We searched 15 crystals that contain aluminium for one with a band gap of 2.639 eV, to within 0.100 eV. Candidates were calculated one after the other with LDA in SIESTA. All structures were taken from an earlier relaxation with PBE. The table below lists the mean atomic mass of each candidate, which is already known.

```
candidate	mean atomic mass (u)
Zn3Al2Pd3 (Pmm2)	71.2
ScAl2GaN4 (Pm)	28.1
CdAl2O4 (spinel)	32.9
Ti4Al7Co (Imm2)	36.6
Al2CoNi (P2_1)	42.9
GaAlN2 (R3m)	31.2
Sc2AlInN4 (I-4m2)	36.0
Al2InN3 (P-3m1)	35.1
Hf2AlNi2 (P4/mbm)	100.3
AlBiO3 (R3c)	56.8
Sc3AlO6 (Cm)	25.8
Al2GaPtRu2 (Cmmm)	86.8
Al4Ga3As7 (R3m)	60.1
Al2SbP (Cm)	51.7
NbCrAlC (P6_3mc)	46.0
```

Earlier results for crystals that contain aluminium show that those with a higher mean atomic mass mostly have a smaller band gap. We use this to guide the choice of candidates. Starting with ScAl2GaN4, we obtain a band gap of 3.148 eV. Too high a value calls for a higher mean atomic mass. The next candidate is Ti4Al7Co, at 36.6 u, and it gives 0.000 eV. A straight line through the last two results puts the target at a mean atomic mass of about 29.5 u. Of the candidates left, GaAlN2 comes nearest (31.2 u), and it gives 2.697 eV. This crystal therefore meets the requirement, and no further candidates need to be calculated.